Screening crystals of space group Pm for a chosen maximum zone-centre phonon frequency without LO shift

Our goal is to find, among 11 crystals of space group Pm, a crystal with a maximum zone-centre phonon frequency without LO shift of 200 cm⁻¹, to within 20 cm⁻¹. The maximum zone-centre phonon frequency without LO shift is calculated with MACE-MPA-0 in MACE 0.3.16, one candidate at a time.

The mean atomic mass is known for each crystal on the list:

| candidate | mean atomic mass (u) |
|---|---|
| TiCoPt2Si4 | 76.2 |
| PtIrSiGe | 122.0 |
| ZnCd2NiSe4 | 83.1 |
| IrRu3Si4 | 76.0 |
| Co2NiRuGe4 | 71.0 |
| CoNi2PtSi4 | 60.5 |
| CuSiH2O4 | 19.7 |
| CdPbTe2O6 | 67.1 |
| Pt4Si3Ge | 117.2 |
| Hf4PtSi3 | 124.2 |
| AlGa2As2N | 55.0 |

Earlier results for crystals of space group Pm show that those with a higher mean atomic mass mostly have a lower maximum zone-centre phonon frequency without LO shift, and we use this to guide the choice. Our first choice is CdPbTe2O6, and we get 703 cm⁻¹. The result exceeds the target, so a higher mean atomic mass is needed. ZnCd2NiSe4 has 83.1 u and gives 201 cm⁻¹. This is the crystal we were looking for, so the search ends here.